**Maximum zone-centre phonon frequency without LO shift across crystals that contain gallium**

The aim is a maximum zone-centre phonon frequency without LO shift of 407.62 cm⁻¹, within 20.00 cm⁻¹, among 12 crystals that contain gallium. Each candidate gets its own MACE-MPA-0 calculation in MACE 0.3.16.

Already available for every candidate is the mean atomic mass, listed here.

| candidate | structure | mean atomic mass (u) |
|---|---|---|
| AlGaIn2Sb4 | P-4m2 | 101.67 |
| Sc2AlGaN4 | P3m1 | 30.33 |
| TiGaP | P-62m | 49.52 |
| La3GaN4 | Pm-3m | 67.81 |
| Sc3GaN | Pm-3m | 43.72 |
| GaAs | R-3m | 72.32 |
| YGaO3 | P6_3/mmc | 41.33 |
| ScAl3Ga2N6 | P3m1 | 29.12 |
| LiGaS2 | R3m | 35.20 |
| BaGaSnH | P3m1 | 81.69 |
| AlGa2AsN2 | P3m1 | 44.89 |
| GaIn5As6 | P-4m2 | 91.11 |

Earlier results for crystals that contain gallium show that those with a higher mean atomic mass mostly have a lower maximum zone-centre phonon frequency without LO shift. This guides the choice among the candidates.

1. A first calculation on ScAl3Ga2N6 returns 774.98 cm⁻¹.
2. Above target, so the next pick is La3GaN4, whose mean atomic mass, 67.81 u, is higher. Result: 268.77 cm⁻¹.
3. A linear estimate from the last two results places the target near a mean atomic mass of 57.20 u. The closest remaining candidate is TiGaP (49.52 u), which gives 414.31 cm⁻¹.

This is the crystal we were looking for, so the search stops here.